Using VASP with PBE+SOC, we search for the biaxial strain in its plane at which the band gap of BiSbTe2S (single layer) equals 0.412 eV to within 0.004 eV. The crystal structures used here had been relaxed beforehand with PBE. Only the following settings can be computed: -1, -0.5, 0, +0.5 and +1 %.

We begin at 0 %, which gives 0.396 eV. The value is below the target. With only one run we cannot yet tell the direction, so we try +1 % next, which gives 0.360 eV. A linear estimate from the last two runs points to about −0.44 %. The nearest setting we can use is −0.5 %, and it gives 0.414 eV. This value is close enough to the target, so the search is finished.